# Strain along [1-100] under uniaxial stress as a control on the mean nearest-neighbour distance of TiSiC2 (P3m1)

The task was to find the strain along [1-100] under uniaxial stress that brought the mean nearest-neighbour distance of TiSiC2 (P3m1) to 1.936 Å, within 0.001 Å. Calculations were done with PBE in GPAW. Only the settings -2.4, -1.6, -0.8 and 0 % were accessible to the calculations.

At 0 %, the first result was 1.944 Å. Because stretching a crystal usually moves its atoms apart, and the value so far was too high, we moved to −1.6 %. It gave 1.936 Å. It was within the tolerance, so the search stopped there.